**Selection of a crystal with a target elastic constant C13 from crystals of space group P4/mmm**

The question addressed here is which of 11 crystals of space group P4/mmm has an elastic constant C13 of 197 GPa, within 6 GPa. The elastic constant C13 is calculated with PBEsol in Quantum ESPRESSO 7.5, one candidate at a time. The table below gives, for each candidate, the formation energy from earlier calculations.

| candidate | formation energy (eV/atom) |
|---|---|
| WMo3 | −0.0099 |
| Mg3ZnO4 | −2.4332 |
| NbNi2Rh | −0.3900 |
| Zr2TiTaN4 | −1.7146 |
| K2CuBr4 | −1.2442 |
| TiVC2 | −0.7185 |
| TiTaW2 | −0.0146 |
| Mg3ZnSe4 | −1.0351 |
| LiNiO2 | −1.2009 |
| MgZr2BrN3 | −1.4719 |
| Al2PtRh | −1.0029 |

Within crystals of space group P4/mmm, earlier results show a higher elastic constant C13 mostly accompanying a higher formation energy, which guides the selection. The search begins with Zr2TiTaN4, which gives 131 GPa. Since the value is too low, a candidate with a higher formation energy follows, namely Al2PtRh with −1.0029 eV/atom. The calculation gives 161 GPa. A straight line through the last two results puts the target at a formation energy of about −0.1489 eV/atom. Of the remaining candidates, TiTaW2 comes nearest (−0.0146 eV/atom), and it gives 194 GPa. This crystal is therefore the one sought, and the search ends.